Among 12 crystals that contain tin, one with a band gap of 2.1 eV within 0.2 eV is sought. Candidates are calculated one after the other with HSE06 using VASP 6.6.1. Structural relaxation had been carried out beforehand with LDA, and the resulting structures were used without further change. The table below gives the mean atomic mass of the candidates, known before the search begins.

| candidate | mean atomic mass (u) |
|---|---|
| SnC (wurtzite) | 65 |
| K2SnCl6 (Fm-3m) | 46 |
| Sn3As4 (P-43m) | 94 |
| SiGeSn2O8 (Cmm2) | 39 |
| Ge3Sn3N8 (Pm) | 49 |
| Ba6SnPbO2 (P4/mmm) | 118 |
| Sr2ZrSnO6 (P4/mmm) | 48 |
| SnO2 (P3_221) | 50 |
| SrTiSnPbO6 (I-4) | 56 |
| SnO2 (rutile) | 50 |
| TiSnO4 (Cmmm) | 38 |
| Si2SnO6 (C222) | 30 |

The choice of candidates draws on earlier results for crystals that contain tin, which indicate that a higher mean atomic mass mostly goes together with a smaller band gap.

For Sn3As4, the first crystal considered, the band gap comes out as 1.0 eV. To raise the result, a candidate with a lower mean atomic mass is selected, namely SnC (65 u). It yields 2.0 eV. With this result, the crystal sought has been found, the target of 2.1 eV having been met after two runs.